Which of 9 crystals that contain boron has a minimum direct gap of 1.4 eV, within 0.1 eV? We calculate the minimum direct gap with r2SCAN in VASP 6.6.1, one candidate at a time.

The table below lists the formation energy of each candidate, taken from earlier calculations.

| candidate | formation energy (eV/atom) |
|---|---|
| Sc2PbB2S7 (R32) | -1.01 |
| Al3B2As3P2 (R3m) | -0.26 |
| AgSiBO4 (I-4) | -2.25 |
| ZrBN2Cl (I-4m2) | -1.39 |
| AlGaBN3 (P3m1) | -0.91 |
| SrAl2B2O7 (R32) | -3.11 |
| Al2BP3 (I-4m2) | -0.43 |
| ScAl2BN4 (P3m1) | -1.26 |
| B4AsP3 (Amm2) | -0.38 |

Among crystals that contain boron, earlier results show that the minimum direct gap is mostly smaller when the formation energy is higher. This guides our choice of candidate.

Starting with Al3B2As3P2, we get a minimum direct gap of 0.8 eV. To bring the value up toward the target, we try Al2BP3, with a lower formation energy of -0.43 eV/atom. The result is 1.4 eV. We are now close enough to the target of 1.4 eV, and this crystal is the one we wanted.